This search looked for a crystal among 8 crystals that contain selenium whose effective electron mass was 0.071 mₑ to within 0.010 mₑ. Each candidate was calculated separately with rVV10 in the unnamed code. Earlier calculations had already given band gap for every candidate. These values are listed below.

| candidate | structure | band gap (eV) |
|---|---|---|
| As4Te4SeS | P2/m | 0.36 |
| BiSeBr | Pnma | 1.38 |
| ScGeSnSbSe5 | P3m1 | 0.51 |
| TeSe11 | C2 | 0.47 |
| Ge2SeS | P2_1/c | 1.08 |
| SnSe | Cmcm | 0.46 |
| Si2SeS3 | P-3m1 | 0.92 |
| GaAsP2Se6 | R3 | 0.51 |

The choice was guided by earlier results for crystals that contain selenium: in most of them, a larger band gap came with a larger effective electron mass. Starting with SnSe, the result was 0.220 mₑ. Being too high, the value called for a crystal with a smaller band gap. As4Te4SeS, at 0.36 eV, was chosen and gave 0.077 mₑ. Its result lay close enough to the target of 0.071 mₑ, so this was the crystal that was looked for.